Finding the biaxial strain in its plane that gives ZrAsBr (single layer) a chosen film height

At which biaxial strain in its plane does the film height of ZrAsBr (single layer) reach 3.26 Å, within 0.01 Å? Calculations with PBE in GPAW answer this. Runs are possible at 0, +1, +2 and +4 %, and not at any setting in between.

The search starts at +4 %, with a result of 3.11 Å.

The search began at the edge of the available settings, where the result came out too low. This leaves one direction open, and the run with +1 % gives 3.22 Å.

Following a straight line through the last two runs, the target lies near −0.1 %. The next run uses 0 %, the nearest setting, and gives 3.26 Å.

This is within the tolerance of the target, so the search ends after three runs.